The question is which of 11 crystals that contain lead has a minimum direct gap of 1.153 eV, within 0.080 eV. The minimum direct gap is calculated with PBEsol in VASP 6.6.1, one candidate at a time.

Each candidate has a known mean nearest-neighbour distance from previous calculations. The table shows these values.

```
candidate,structure,mean nearest-neighbour distance (Å)
Pb5Te3S2,I4/mmm,2.998
ZnPbO2,P4/nmm,2.164
ZnPb3Se4,P3m1,2.702
LaTa3Pb3O12,R3m,2.062
Cd2Pb2TeS3,R3m,2.679
Cs2Pb2IBr5,Cmmm,3.133
Na6WPbO8,P2,2.116
CdPb2Se2S,Immm,2.823
ZnHgPbS3,P3m1,2.483
ZrSnPb2O6,Cm,2.106
SnPb4Te5,R-3m,3.199
```

Candidates are chosen with one trend in mind. In earlier results for crystals that contain lead, those with a larger mean nearest-neighbour distance mostly show a smaller minimum direct gap.

First, LaTa3Pb3O12 is calculated. It gives 2.924 eV. The value exceeds the target. The search moves to a larger mean nearest-neighbour distance. Pb5Te3S2 has 2.998 Å and gives 0.256 eV. From a straight line through the last two results, the mean nearest-neighbour distance should be about 2.683 Å. Cd2Pb2TeS3, with 2.679 Å, is the nearest one left. It gives 0.702 eV. A straight line through the last two results puts the target at a mean nearest-neighbour distance of about 2.356 Å. Of the crystals left, ZnHgPbS3 comes nearest, with 2.483 Å. It gives 0.707 eV. The result is below the target. The next candidate should have a smaller mean nearest-neighbour distance. That is ZnPbO2, at 2.164 Å, which gives 1.099 eV. The search is complete after five runs. This crystal meets the target.